Searching sheets that contain chlorine for a wanted electron affinity

Which of 12 sheets that contain chlorine has an electron affinity of 4.42 eV, within 0.06 eV? To find out, we run LDA calculations in GPAW 26.7.0, one candidate per run. Before any of these calculations, the crystal structures had been relaxed with PBE+D3(BJ), which is another method. Here is the band gap for every candidate, taken from earlier calculations:

| candidate | form | band gap (eV) |
|---|---|---|
| ZnCdCl4 | 3 layers | 3.618 |
| AlAgCl4 | 2 layers | 2.804 |
| ZrTiN2Cl2 | 2 layers | 1.024 |
| MgCl2 | 4 layers | 5.349 |
| YCl3 | single layer | 4.729 |
| LiGaCl4 | single layer | 3.096 |
| AlGaCl6 | 2 layers | 3.614 |
| MgZnCl4 | 4 layers | 4.143 |
| BiClO | 2 layers | 2.454 |
| InAgCl4 | 2 layers | 1.722 |
| CdHgCl4 | single layer | 2.687 |
| MgCdCl4 | single layer | 4.093 |

Here is what guides the choice: among sheets that contain chlorine, a larger band gap mostly goes with a smaller electron affinity, going by earlier results.

Our first calculation is for MgCl2, which comes to 2.86 eV. This undershoots. The search turns to LiGaCl4, whose band gap is smaller at 3.096 eV. The result is 4.86 eV. Taking a straight line through the last two results, the target lands at a band gap near 3.592 eV, so we try AlGaCl6, at 3.614 eV, and get 4.40 eV. So this is the crystal we were looking for.